Calculations with PBE+D3(BJ) in VASP 6.6.1 were used to establish at which pressure the volume per atom of NbW2MoS8 (P3m1) comes to 17.04 Å³, with a tolerance of 0.05 Å³. Only the settings 0, 1, 2 and 4 GPa can be used for the runs.

Starting at 0 GPa gave 17.63 Å³. Because pressure lowers the volume per atom, a result that is too high indicates on which side the next setting lies. 2 GPa was therefore run, giving 17.06 Å³. This lies within the tolerance, and the search was completed.